Which biaxial strain in the (001) plane gives Ba2CaTi3O9 (Amm2) a density of 5.362 g/cm³, within 0.010 g/cm³, is determined here by calculations with MACE-MPA-0+D3(BJ) in MACE 0.3.16. Runs could be performed at -1.5, -0.75, 0, +0.75 and +1.5 % and at no other settings.

To begin with, a run at 0 % gives 5.307 g/cm³. The value so far was too low. Since stretching a crystal usually lowers its density, the next run moved to −0.75 %, which gave 5.361 g/cm³. Since this is within the tolerance of the target value, the search was complete after two runs.